Among 12 crystals that contain aluminium, the task is to find a crystal whose bulk modulus is 54.3 GPa to within 4.0 GPa. The bulk modulus is calculated with PET-OMat-S, in UPET 0.3.1, candidate by candidate. The volume per atom of each candidate, from earlier calculations, is listed below.

| candidate | structure | volume per atom (Å³) |
|---|---|---|
| Al2Ga6In4Sb9As3 | Cm | 30.41 |
| AlBAs2 | P-4m2 | 18.58 |
| AlB3As4 | P-43m | 16.38 |
| Ba2NbAlO6 | P4/mmm | 13.33 |
| AlGa5Sb6 | P31m | 30.07 |
| AlGa2BP2N2 | Pm | 13.81 |
| Al2CO | I-42d | 11.44 |
| TaMn6Al3As3 | P-6m2 | 14.01 |
| Y2Sc3AlN6 | Cm | 12.29 |
| Al4NiCu3 | R3 | 13.21 |
| HfTiTaAl9 | Fmm2 | 16.35 |
| Al4Co3Ni | R3 | 12.16 |

The choice is guided by earlier results for crystals that contain aluminium: where the volume per atom is larger, the bulk modulus is mostly lower.

1. Starting with Al4NiCu3, the calculated bulk modulus is 124.3 GPa.
2. Too high, so the search moves to a larger volume per atom and takes AlGa5Sb6, with 30.07 Å³. The result is 44.3 GPa.
3. Too low, so the search moves to a smaller volume per atom and takes AlBAs2, with 18.58 Å³. The result is 90.5 GPa.

Search closed without a match. On the results so far and the rule guiding the search, the wanted crystal should have a volume per atom between 18.58 Å³ and 30.07 Å³, but none of the untried candidates falls within that range. The nearest result was that of AlGa5Sb6, at 44.3 GPa.